At which share of Cd replaced by Mg does the mean nearest-neighbour distance of CdHgS2 (R3m) come to 2.4950 Å, within 0.0040 Å? We answer this with r2SCAN calculations in the unnamed plane-wave code. The available settings are limited to 0, 33.3, 66.7 and 100 %.

Run 1 at 33.3 % gives 2.5135 Å.

Too high. One point gives no direction, so the second run is at 100 %, giving 2.4815 Å.

A straight line through the last two results meets the target at about 72 %, so we run at the nearest available setting, 66.7 %, and get 2.4974 Å.

The target, 2.4950 Å, is met within tolerance. Search complete.

Each run from this report appears below in the sequence in which it was made.

```
share replaced (%)  mean nearest-neighbour distance (Å)
33.3                                             2.5135
100                                              2.4815
66.7                                             2.4974
```